Calculations with PBEsol in VASP 6.6.1 are used to find the biaxial strain in the (100) plane that brings the volume per atom of ZrSiO4 (I4_1/amd) to 11.164 Å³, within 0.010 Å³. Calculations can be done at 0, +0.5, +1 and +1.5 % and at no other setting.

The search begins at 0 %, with a result of 10.924 Å³. It is known that stretching a crystal usually gives it more volume. With the current value too low, the search continues at +0.5 %, which yields 11.005 Å³. A linear estimate from the last two runs puts the target at about +1.48 %. The nearest available setting, +1.5 %, gives 11.165 Å³. With this value the target of 11.164 Å³ is met, and no further run is needed.